This section describes a search for the biaxial strain in the (0001) plane that brings the maximum zone-centre phonon frequency without LO shift of CdO (wurtzite) to 414.51 cm⁻¹, within a tolerance of 2.00 cm⁻¹. All runs used PBEsol in ABINIT. Runs could be performed only at -1, 0, +1 and +2 %.

At 0 %, the first calculation yields 433.38 cm⁻¹.

This lies above the target. To learn in which direction the value changes, a second run was made at +2 %, giving 399.33 cm⁻¹.

The linear estimate based on the last two runs is about +1.1 %. At +1 %, the nearest setting available, the result is 413.13 cm⁻¹.

That result lies within the tolerance, so the search stops after three runs.